The goal was to identify which of 10 crystals of space group R3m has a minimum direct gap of 2.0 eV to within 0.1 eV. For this purpose, the minimum direct gap was calculated with vdW-DF3-opt2 in Quantum ESPRESSO 7.5, one candidate after another. The crystal structures used in these calculations had been relaxed beforehand with r2SCAN.

For all candidates, the mean atomic mass is available in advance and is summarized below.

\begin{tabular}{lr}
\hline
candidate & mean atomic mass (u) \\
\hline
Ge2SnN4 & 45.71 \\
HfGe2N4 & 54.25 \\
ZnCd4Te4Se & 110.44 \\
Zn5Te4Se & 91.63 \\
Ge2SiN4 & 32.77 \\
InGaZnO4 & 44.85 \\
MgCdTe2 & 97.98 \\
Cd5Te4Se & 115.14 \\
MgCdO2 & 42.18 \\
MgCdSe2 & 73.66 \\
\hline
\end{tabular}

Earlier results for crystals of space group R3m show that those with a higher mean atomic mass mostly have a smaller minimum direct gap, and this trend guided the choice among the candidates.

The initial calculation, for HfGe2N4, gives 1.0 eV.

This is below the target, so we turned to a crystal with a lower mean atomic mass, namely MgCdO2 (42.18 u), which gives 0.8 eV.

Against the rule of thumb, MgCdO2 yields a value further from the target, so the mean atomic mass alone cannot account for the trend. We continued with the candidates still left. As the value lies below the target, the search continued with Ge2SiN4, which has a lower mean atomic mass of 32.77 u and gives 2.0 eV.

The crystal thus meets the target of 2.0 eV within the tolerance and is the one the search was aimed at.